**Finding the thickness of a film with (001) faces that gives BaTiS4 (C2/c) a chosen ionisation energy**

The goal is to find the thickness of a film with (001) faces that gives BaTiS4 (C2/c) an ionisation energy of 6.071 eV, within 0.004 eV. Calculations with HISS in the unnamed plane-wave code are used for this. The crystal structures had been relaxed with HSE06 before these calculations. Results can be computed for 5.6, 8.3, 11.1 and 13.9 Å, but not for any other setting.

The search begins at 11.1 Å. Here the result is 6.136 eV.
This value is too high. One run does not show which way to go. So a second run is made at 8.3 Å. It gives 6.070 eV.
This value is close enough to 6.071 eV. No further runs are needed.